For H5C9Cl (P-1) we ask which pressure gives a minimum direct gap of 1.052 eV within 0.030 eV. The answer comes from a series of LDA calculations carried out in GPAW 26.7.0. The crystal structures were relaxed beforehand with a different method, r2SCAN+D3(BJ). Keep in mind that runs are possible only at 0, 2, 4 and 6 GPa.

We begin with 0 GPa, which gives 1.134 eV. With the first run at one end of the range giving too high a value, the search can only continue toward the other end. The next step is 4 GPa, which yields 0.890 eV. From the last two runs, a straight line suggests 1.3 GPa. We take the nearest available setting, 2 GPa, and obtain 0.993 eV. Here the search ends without a match. The results for 0 GPa and 2 GPa lie on either side of 1.052 eV, and both are outside the tolerance. The better of the two is 2 GPa, at 0.993 eV. Linear interpolation puts the target at about 1.2 GPa.